Among 12 crystals of two elements, we search for a transverse speed of sound of 3.25 km/s, with a tolerance of 0.07 km/s. The transverse speed of sound is calculated for one candidate after another, with PET-OMat-S in UPET 0.3.1. The table below gives the known mean atomic mass of every candidate.

| candidate | mean atomic mass (u) |
|---|---|
| TiRe2 (P6_3/mmc) | 140.10 |
| FeNi2 (P2/m) | 57.74 |
| ZrH2 (I4/mmm) | 31.08 |
| TiMo3 (Cmmm) | 83.93 |
| Si9Sn (Cm) | 37.15 |
| AgAu7 (Fm-3m) | 185.83 |
| SiGe (wurtzite) | 50.36 |
| Na2O (Pn-3m) | 20.66 |
| Fe5Co2 (C2/m) | 56.73 |
| GaCu7 (Fm-3m) | 64.32 |
| Ta5Mo3 (R32) | 149.07 |
| AlMo3 (Pm-3n) | 78.71 |

Earlier results for crystals of two elements show a trend. Those with a higher mean atomic mass mostly have a lower transverse speed of sound. I used this to choose the next candidate.

1. First we calculate ZrH2. It gives 2.06 km/s.
2. The value is too low, so the next crystal needs a lower mean atomic mass. We try Na2O (20.66 u) and get 3.24 km/s.

That matches the target of 3.25 km/s within the tolerance. The search ends with this crystal.